Target in-plane stress for SiGeO4 (I-4): scan of biaxial strain in the (110) plane

The in-plane stress of SiGeO4 (I-4) is to reach -1.059 GPa within 0.100 GPa. The biaxial strain in the (110) plane needed is found by calculations with PBE in GPAW. The available settings are limited to -1.5, -0.75, +0.75 and +1.5 %.

At +1.5 %: 1.069 GPa. Current value: too high. Because more stretching needs more tensile stress, the search moves to +0.75 % and obtains 0.538 GPa. By a straight line through the last two runs, the target lies at about -1.51 %. Run at -1.5 %, the nearest available: -1.074 GPa. That matches -1.059 GPa within tolerance, and the search stops here, after three runs.